## Determination of the biaxial strain in the (001) plane at which ZrHfN2 (P4/mmm) attains a given volume per atom

For ZrHfN2 (P4/mmm), the volume per atom depends on the biaxial strain in the (001) plane. The aim is to find the setting that gives 11.24 Å³ within a tolerance of 0.04 Å³, and LDA calculations in GPAW are used for this. It is assumed that runs are possible at -3, -2, -1 and 0 % and at no other settings.

The search is begun at 0 %, where 11.30 Å³ is found.

The next setting is fixed by the observation that stretching a crystal usually gives it more volume. As the present value is too high, the run is made at -1 %. It gives 11.12 Å³.

Between -1 % and 0 %, which are neighbours among the available settings, the result passes through 11.24 Å³. Neither value is within the tolerance, however. The setting 0 % comes closest, giving 11.30 Å³. If a straight line is drawn between the two results, the target is met at about -0.3 %.